# Dependence of the band gap of AlB3N4 (Imm2) on pressure, with a search for a set value

This section determines the pressure at which the band gap of AlB3N4 (Imm2) reaches 3.56 eV, within 0.02 eV. The answer is obtained from HSE03 calculations in the unnamed plane-wave code. Structural relaxation preceded the calculations and was carried out with PBE+D3(BJ). The available runs are restricted to the settings 0, 1.5, 3 and 4.5 GPa.

A first calculation at 4.5 GPa gives 3.33 eV. Because the initial run was made at the extreme setting and its value was too low, the search could continue in one direction only. At 1.5 GPa the value is 3.56 eV. This meets the target within the tolerance, and the search is concluded.